The task in this exercise is to find the pressure that brings the volume per atom of NbAl4Mo (F222) to 14.77 Å³, to within 0.06 Å³, using MACE-MPA-0 as implemented in MACE. Calculations are available only at the following settings: 0, 5, 10 and 15 GPa.

At 0 GPa, the first result is 16.01 Å³. Recall that pressure lowers the volume per atom. The value so far being too high, the next run takes 5 GPa, and the result is 15.54 Å³. Next, a straight line through the two latest points suggests about 13.2 GPa. The nearest available choice, 15 GPa, yields 14.77 Å³. We have reached the target of 14.77 Å³ within the tolerance, so we stop.